At which biaxial strain in the (11-20) plane does the strain normal to the plane of Te (P3_221) reach 1.7 %, within 0.2 %? We answer this with PBE+D3(BJ) calculations in GPAW 26.7.0. Calculations are available only at -2, -1, +1 and +2 %.

At +1 %, the result is -0.8 %. With the value too low, the next step follows from physics: a crystal that is stretched in a plane usually gets thinner across it. Hence -1 %, giving 0.8 %.

A straight line through the last two runs reaches the target at about -2.1 %. The nearest available setting, -2 %, gives 1.7 %. This is within tolerance of the target, and no further runs are needed.

The complete sequence of runs is given in the following table.

\begin{tabular}{lr}
\hline
strain (\%) & normal strain (\%) \\
\hline
1 & -0.8 \\
-1 & 0.8 \\
-2 & 1.7 \\
\hline
\end{tabular}